For LaP (rock salt), we look for the share of P replaced by Sb that gives an entropy at 298 K of 39.1 J/(K·mol of atoms) (within 0.5 J/(K·mol of atoms)). Calculations with PBEsol in VASP 6.6.1 will tell us. We can only run the calculation at a fixed set of settings. These are 0, 25, 50, 75 and 100 %.

We start at 0 %. The result is 33.2 J/(K·mol of atoms). We started at the extreme setting. The value was too low. So we can only move in one direction, and 50 % comes next. It gives 39.2 J/(K·mol of atoms). This is within the tolerance, and the search ends. In total we made two runs.